The task is to determine the number of layers at which the band gap of WSe2 (P6_3/mmc) reaches 1.02 eV, within 0.02 eV. This is addressed by calculations with PBE in FLEUR MaX-R8.1. All crystal structures had been relaxed with PBE+D3(BJ) before the present calculations were made. Only the following settings can be evaluated: 1, 2, 3 and 4 layers.

At 1 layer, the initial run gives 1.64 eV. With the first run at the limit of the range giving too high a value, the remaining settings all lie on one side of it. Of these, 2 layers is taken next. The result is 1.27 eV.

Moving in the same direction, a run is made at 3 layers, since the previous step fell short. It gives 1.08 eV. The last step went in the right direction but not far enough. The next run, at 4 layers, gives 1.02 eV. This is within the tolerance of the target, and the search ends.